We look for the biaxial strain in the (0001) plane that brings the band gap of MgI2O6 (P3) to 3.04 eV, allowing a deviation of 0.01 eV. Each run uses PBE+D3(BJ) in SIESTA. We are restricted to runs at -1.6, -0.8, 0, +0.8 and +1.6 %.

We start at 0 %. The result is 3.02 eV.

The value is below the target. With only one run, the direction is not yet known, so we try +1.6 % as well and obtain 3.06 eV.

The linear estimate from the last two runs is about +0.80 %. The closest setting we can use is +0.8 %, and there the result is 3.04 eV.

That result is close enough to 3.04 eV, and the search stops after three runs.